Finding the biaxial strain in the (0001) plane at which CdPbI4 (P3m1) reaches a given density

A value of the biaxial strain in the (0001) plane is looked for at which the density of CdPbI4 (P3m1) lies within 0.010 g/cm³ of 5.918 g/cm³. The calculations are done in Quantum ESPRESSO 7.5 with revPBE+D3(BJ). For this question, the settings at which runs can be carried out are 0, +1.2, +2.4 and +3.6 %, and no others.

A value of 6.078 g/cm³ is found in the first run, which is made at 0 %. A value that is too high has been obtained. As stretching a crystal usually lowers its density, the next run is made at +2.4 %. This run yields 5.915 g/cm³. The target is therefore met within the tolerance, and the search ends here after two runs.